Which of the films that contain gallium has the wanted electron affinity

Goal: among 9 films that contain gallium, find one whose electron affinity is 3.783 eV within 0.020 eV. Method: HSE03 calculations in VASP, one candidate after another. All structures had first been relaxed with r2SCAN. The properties were then calculated with another method. Before choosing, we collect what is already known. Earlier calculations provide the band gap for each candidate:

```
candidate,crystal structure,film,band gap (eV)
GaAs(001),Pa-3,10.6 Å,1.06
AlGaPN(11-20),P3m1,7.0 Å,1.88
Ga5Sb2As2P(11-20),R3m,8.2 Å,1.33
Al3GaInP5(11-20),R3m,3.9 Å,2.69
Al2Ga3As5(100),I-4m2,4.0 Å,2.27
GaIn2Sb3(010),Imm2,13.5 Å,0.75
Ga2InAs3(010),Imm2,12.5 Å,1.22
AlGaIn3P5(11-20),R3m,8.1 Å,1.90
Ga3Sb2As(100),I-4m2,8.5 Å,0.97
```

For films that contain gallium, earlier results give a useful rule: when the band gap is larger, the electron affinity is mostly smaller. The choice below follows this rule.

First, GaAs(001) is calculated. The result is an electron affinity of 3.978 eV. Too high. Following the rule of thumb, we pick AlGaPN(11-20), with a larger band gap of 1.88 eV. The result is 3.715 eV. To raise the result, we choose a smaller band gap. The candidate Ga5Sb2As2P(11-20) (1.33 eV) gives 3.787 eV. The result lies within the tolerance around the target, which makes this crystal the answer to the search.